### Matching a target mean nearest-neighbour distance in NbCrCN (P4/mmm) by varying the biaxial strain in the (001) plane

The biaxial strain in the (001) plane is sought at which the mean nearest-neighbour distance of NbCrCN (P4/mmm) reaches 2.1250 Å, within 0.0010 Å. This is answered by calculations with SevenNet-l3i5 in SevenNet. No settings other than 0, +0.8, +1.6 and +2.4 % can be used for the runs.

First, +0.8 % is tried. It gives 2.1362 Å. Too high a value is obtained. One run does not show the direction. A second run is therefore made at 0 %, with 2.1446 Å. The last two runs are joined by a straight line. It meets the target at about +1.87 %. At +1.6 %, the nearest setting, 2.1287 Å is found. The target is approached but not reached. A run further on, at +2.4 %, gives 2.1220 Å. Between +1.6 % and +2.4 %, no further settings are available. The target of 2.1250 Å falls between their results, but neither is within the tolerance. The closer value, 2.1220 Å, is given by +2.4 %. By a straight line between the two results, the target would be reached at about +2.04 %.